### Adjusting strain along [001] under uniaxial stress to reach a target minimum direct gap in AlN (rock salt)

The aim is to find the strain along [001] under uniaxial stress at which the minimum direct gap of AlN (rock salt) reaches 7.20 eV, within 0.01 eV, using r2SCANh calculations in VASP. All structures come from an earlier relaxation with HSE06. For now, the runs are limited to the settings -1.5, -0.75, 0, +0.75 and +1.5 %.

Starting at 0 %, the calculation gives 7.42 eV. Since the value is too high and a single run gives no direction, -0.75 % is tried next, with a result of 7.44 eV. That step went the wrong way, so the next run is at +0.75 %, on the other side. It gives 7.31 eV. The linear estimate through the last two points is about +2.02 %. At +1.5 %, the nearest setting available, the result is 7.21 eV. This lies within the tolerance, so the search ends here.